This section seeks the biaxial strain in the (001) plane that brings the density of ZrHf2Si4SnO16 (Immm) to 6.714 g/cm³, within 0.020 g/cm³. The calculations are done with PET-MAD-S 1.6 in UPET. Only the settings -3.6, -2.4, -1.2 and 0 % were available for the runs.

First, 0 % is tried, giving 6.413 g/cm³. It is known that stretching a crystal usually lowers its density. With the present value too low, the next run therefore uses -2.4 %, which yields 6.618 g/cm³. From a straight line through the last two points, about -3.5 % should reach the target. Running at the nearest setting, -3.6 %, gives 6.719 g/cm³. Here the tolerance is met, and the search stops after three runs in total.

Gathered here, in order of execution, are all the runs discussed in the preceding paragraphs.

\begin{tabular}{lr}
\hline
strain (\%) & density (g/cm³) \\
\hline
0 & 6.413 \\
-2.4 & 6.618 \\
-3.6 & 6.719 \\
\hline
\end{tabular}